One by one, 14 crystals of space group R3m are calculated with EAM in LAMMPS, with the goal of finding a density of 8.38 g/cm³ within 0.40 g/cm³.

Each candidate's mean atomic mass, known beforehand, appears in the table below.

| candidate | mean atomic mass (u) |
|---|---|
| CoCu2Ag | 73 |
| FeCoPt2 | 126 |
| Fe4CoNiPt2 | 91 |
| FeCoNi2 | 58 |
| Al2Cu2Ag | 58 |
| Co3Ni2Pd2 | 72 |
| FeNi2Pd | 70 |
| Ni2Pd2Pt3 | 131 |
| Al2CoAg | 55 |
| Co2NiPd2 | 78 |
| Co2Cu2Ag | 71 |
| Fe2Co3Ni2Pt | 75 |
| Co2NiCu | 60 |
| Fe4CoNiPd2 | 69 |

For crystals of space group R3m, earlier results indicate that the density is mostly higher where the mean atomic mass is higher. This relation helps in choosing which candidate to try.

We begin with Co2NiCu, for which the calculation gives 8.87 g/cm³. Being above the target, this result leads us to FeCoNi2, which has a lower mean atomic mass of 58 u. The calculation returns 8.54 g/cm³. The search thus ends with this crystal, which matches the target of 8.38 g/cm³ within the tolerance. In total it took two runs.